We looked for a crystal among 14 crystals that contain oxygen whose mean nearest-neighbour distance is 1.92 Å, with a tolerance of 0.03 Å. Each candidate was calculated in turn with r2SCAN in VASP.

We already have the mean atomic mass for all candidates. It is given in the following table.

| candidate | structure | mean atomic mass (u) |
|---|---|---|
| Sr2HfPbO6 | Fm-3m | 65.7 |
| MgNbVO6 | Cm | 29.3 |
| Al2CdSnO6 | P-6m2 | 38.1 |
| NaBiO3 | R-3c | 56.0 |
| Lu2Y3AlO9 | P31m | 52.5 |
| CrHO2 | Cmcm | 21.3 |
| TiWO4 | Pmn2_1 | 49.3 |
| SiO2 | P6_3/mmc | 20.0 |
| SrZnO2 | Pnma | 46.2 |
| HfTi2WO8 | Imm2 | 48.8 |
| In2O3 | Ia-3 | 55.5 |
| Gd2TeO2 | I4/mmm | 94.8 |
| MnNi2O4 | spinel | 33.8 |
| LiO | rock salt | 11.5 |

Earlier results for crystals that contain oxygen show that those with a higher mean atomic mass mostly have a larger mean nearest-neighbour distance. We used this to guide which candidate to try.

1. For Lu2Y3AlO9, our first candidate, we get a mean nearest-neighbour distance of 2.06 Å.
2. This is higher than we want, so we went to Al2CdSnO6, whose mean atomic mass of 38.1 u is lower. We get 1.99 Å.
3. From a straight line through the last two results, the target lies at a mean atomic mass of about 23.7 u. The nearest candidate left is CrHO2, with 21.3 u, giving 1.60 Å.
4. Drawing a straight line through the two latest results, we expect the target near a mean atomic mass of 35.1 u. The closest remaining candidate is MnNi2O4 at 33.8 u, which gives 1.92 Å.

The result for MnNi2O4, 1.92 Å, is within the tolerance, so MnNi2O4 is our answer. The search took four runs.